The task is to find, among 15 crystals that contain rubidium, a crystal with a refractive index of 1.467, within 0.020. The refractive index is computed for one candidate after another, using PBE in Quantum ESPRESSO. For each candidate, the band gap is known from earlier work. We list them here.

```
candidate             band gap (eV)
RbNaHI (P4mm)                 3.296
RbCl (CsCl type)              4.760
RbCa4AsO3 (P-6m2)             1.339
Rb8Se3S (Pm-3m)               1.812
Rb2GeF6 (P-3m1)               5.779
Rb2SnCl6 (Fm-3m)              2.476
Rb2Se (antifluorite)          1.789
RbKHfCl6 (F-43m)              4.192
CsRbPtCl6 (F-43m)             1.938
Rb2TiCl6 (Fm-3m)              2.198
RbScF4 (P4/mbm)               6.112
Rb2S (antifluorite)           1.988
Rb2SnF6 (P-3m1)               5.220
RbNa3H4 (Pm-3m)               2.546
CsRbTeBr6 (F-43m)             2.111
```

For crystals that contain rubidium, earlier results link the band gap to the refractive index. A larger band gap mostly comes with a lower refractive index. The search follows this trend.

First we take Rb8Se3S. Its refractive index is 1.817. The result exceeds the target. The next candidate should have a larger band gap. We take Rb2SnF6, whose band gap is 5.220 eV, and obtain 1.447. This lies within the tolerance. The search therefore stops at this crystal.